A crystal of specified Young's modulus from crystals with the rutile structure

Among 8 crystals with the rutile structure, one with a Young's modulus of 80 GPa, within 9 GPa, is sought. Candidates are calculated one at a time with PBEsol in GPAW.

The volume per atom of each candidate is known from earlier calculations:

| candidate | volume per atom (Å³) |
|---|---|
| ZrO2 | 12.633 |
| MnF2 | 13.061 |
| MgF2 | 10.999 |
| VO2 | 9.734 |
| NiF2 | 10.905 |
| FeF2 | 11.836 |
| GeO2 | 9.485 |
| CoF2 | 11.421 |

Earlier results for crystals with the rutile structure show that a larger volume per atom mostly goes with a lower Young's modulus. This guides the choice among the candidates.

The first candidate is MgF2, with a Young's modulus of 130 GPa. Too high, hence a larger volume per atom. FeF2, at 11.836 Å³, gives 91 GPa. This is too high, so a crystal with a larger volume per atom comes next: ZrO2, with 12.633 Å³. It gives 250 GPa. ZrO2 moved the result away from the target, so the volume per atom is not the only factor. The search continues. Since the value is too high, the search moves to a larger volume per atom: MnF2 (13.061 Å³), giving 74 GPa. With the result inside the tolerance of the target, this crystal is the one sought. The search took four runs.